## Screening crystals that contain titanium for a set value of density

Among 16 crystals that contain titanium, one is sought whose density equals 6.4 g/cm³ to within 0.2 g/cm³. Candidates are calculated one by one with r2SCAN in the unnamed code. For all candidates, the mean atomic mass is known in advance. The values are as follows.

```
candidate             structure  mean atomic mass (u)
Sr2Ti2O5                 P4/mmm                    39
Ba2ZrTiO6                  Pmm2                    51
ZrHfTi2Pb4O12              I4mm                    69
BaCaTi2O6                 I-42m                    37
TiPdRu2Si2                P-6m2                    69
Ti2Nb2CN3                  P4mm                    42
Ti4CN3                     Cmmm                    31
TiAl4                      R-3m                    31
ZrTiO4                     Pmma                    34
Sc3TiN4                   Pm-3m                    30
TiGaO3         cubic perovskite                    33
Ti3C2                  P6_3/mmc                    34
Ti3AlN4                    R-3m                    28
TiVWSi6                      P2                    50
Ti2NiSn                    Ama2                    68
TiC2                     P6/mmm                    24
```

Among crystals that contain titanium, a higher mean atomic mass has mostly gone with a higher density in earlier results. The choice of candidates follows this.

1. The search starts with Ti3C2, which gives 4.5 g/cm³.
2. Since the value is too low, the search moves to a higher mean atomic mass. TiVWSi6, with 50 u, gives 6.3 g/cm³.

This crystal fulfils the condition. The search ends after two runs.